At what pressure does the density of B2AsN (P-4m2) reach 4.944 g/cm³, within 0.009 g/cm³? Calculations with SG4 in VASP 6.6.1 answer this. We may pick from 0, 2, 4 and 8 GPa. No other setting can be run.

We start at 0 GPa. The result is 4.901 g/cm³. Here the result is too low. It is known that pressure raises the density. Following this, we try 2 GPa. It yields 4.946 g/cm³.

That is close enough to 4.944 g/cm³. The search stops after two runs. Between the runs, an interpolation puts exactly 4.944 g/cm³ at about 1.91 GPa.